Sought among 12 crystals that contain vanadium: an effective hole mass of 1.11 mₑ, within 0.10 mₑ. Candidates are calculated one at a time with PBE in GPAW 26.7.0.

Earlier calculations give the band gap of each candidate:

| candidate | structure | band gap (eV) |
|---|---|---|
| TaVO5 | Cm | 1.635 |
| KVCu2Se4 | Ama2 | 0.822 |
| V2Zn2O7 | C2/m | 2.226 |
| MgV2GeO8 | Amm2 | 0.796 |
| NbVO5 | Pmc2_1 | 1.479 |
| VF2 | rutile | 0.742 |
| KSrVO4 | Pnma | 3.737 |
| MgV2SiO8 | Amm2 | 0.832 |
| TaV2PO10 | Pm | 1.175 |
| VGaC2 | R3m | 0.578 |
| Ca2VBiO6 | I4/m | 0.627 |
| NbVS5 | Pmn2_1 | 0.673 |

Previous results for crystals that contain vanadium mostly pair a larger band gap with a larger effective hole mass, and candidates are chosen accordingly.

The first candidate, NbVO5, gives 3.67 mₑ.

The value is above the target, so the next candidate has a smaller band gap. This is VGaC2 (0.578 eV), which gives 1.05 mₑ.

Match found after two runs: this crystal meets 1.11 mₑ within tolerance.